# Screening of crystals of space group I-42m by minimum direct gap

The question addressed was which of 10 crystals of space group I-42m would have a minimum direct gap of 0.6 eV with a tolerance of 0.1 eV. Calculations with LAK in VASP were performed on one candidate at a time. The calculations used structures that had previously been relaxed with r2SCAN. Values of the mean atomic mass, already known for every candidate, are given in the table below.

```
candidate   mean atomic mass (u)
TiCdCu2Se4                  75.4
ScGaAg2S4                   57.3
GaIn3S4                     67.8
KLaZr2O6                    45.6
SrAl2SnO6                   35.6
ZnCu2GeSe4                  72.6
ZrCdCu2Se4                  80.8
Cu2HgSnS4                   71.8
Al2SnPbO6                   47.6
CdCu2SnSe4                  84.3
```

Among crystals of space group I-42m, a higher mean atomic mass had been found mostly to go with a smaller minimum direct gap in earlier results. The search made use of this trend.

Cu2HgSnS4 was calculated first, and its minimum direct gap was found to be 0.2 eV. The value lay below the target, so the search moved to a lower mean atomic mass. For ScGaAg2S4, with 57.3 u, the calculation gave 1.9 eV. A linear estimate based on the last two results gave a mean atomic mass of about 68.4 u. The candidate GaIn3S4, with 67.8 u, was closest and resulted in 0.6 eV. The crystal was therefore the one sought, and the search concluded.